This page tracks a search among 10 crystals that contain phosphorus. The goal is a density of 4.797 g/cm³, give or take 0.100 g/cm³. Candidates are calculated one by one with PBE+D4 in CP2K. Each candidate comes with a known mean atomic mass, shown here.

```
candidate,structure,mean atomic mass (u)
AlGaSbP,R3m,62
BiPO4,P2_1/c,51
K2NaGaP2,Ibam,39
CaIn2AsP,P6_3mc,75
AlGa2In3P6,P31m,58
GaTlP2,R3m,84
GaBP2,R3m,36
Ga3InAs2P2,Pm,67
Li3PSe3S,Cm,40
In3SbP2,P3m1,88
```

Among crystals that contain phosphorus, a higher mean atomic mass mostly goes with a higher density. This comes from earlier results. It helps us pick the next candidate.

We start with AlGaSbP. The result is 4.271 g/cm³.

Below target. The next choice is Ga3InAs2P2, with a higher mean atomic mass of 67 u. Its result is 4.859 g/cm³.

The result is close enough to the target. So this crystal is the one we wanted.